For Ge2TeS (Cm) I look for the biaxial strain in the (100) plane at which the mean nearest-neighbour distance comes to 2.593 Å, within 0.001 Å, using PBEsol calculations in Quantum ESPRESSO. My calculations are limited to the following settings: 0, +0.5, +1 and +1.5 %.

At 0 % I obtain 2.588 Å.

So far the result is too low, and I know that stretching a crystal usually moves its atoms apart. That points me to +0.5 %. It gives 2.592 Å. This is near enough to 2.593 Å, and the search is finished.